Which of 9 point defects in crystals that contain nitrogen has a defect formation energy of 2.8 eV, within 0.2 eV? The defect formation energy is calculated with SevenNet-l3i5 in SevenNet 0.13.0, one candidate at a time. The table lists the outward shift of the neighbours of each candidate, taken from earlier calculations.

```
candidate,crystal structure,defect,mean outward shift of neighbours (Å)
Sc3In2N5,Immm,"In-on-Sc antisite (site 2 of 2), cell of 30 atoms",0.043
Ti3CN2,I4/mmm,"C vacancy, cell of 29 atoms",0.100
Zr4CN3,Pm-3m,"C-on-N antisite, cell of 32 atoms",-0.015
Al3InN4,Pm-3m,"N vacancy (next to 6 Al), cell of 31 atoms",0.090
Zr6C5N,P-3m1,"Zr vacancy (site 3 of 3), cell of 35 atoms",0.128
Zr6CN5,P2/m,"N vacancy (site 3 of 3), cell of 23 atoms",0.043
TiNbN2,I4_1/amd,"N vacancy, cell of 31 atoms",-0.041
SiGeSnN4,P2_1/m,"Ge-on-Sn antisite, cell of 28 atoms",-0.143
ZrTiN2,P4/mmm,"Ti vacancy, cell of 31 atoms",0.136
```

Among point defects in crystals that contain nitrogen, a larger outward shift of the neighbours has mostly gone with a higher defect formation energy in earlier results. The choice of candidates follows this.

The C vacancy in Ti3CN2 is calculated first and gives a defect formation energy of 1.0 eV. To raise the value, a candidate with a larger outward shift of the neighbours is taken: the Ti vacancy in ZrTiN2, at 0.136 Å. The result is 2.8 eV. This is the crystal sought. The search ends after two runs.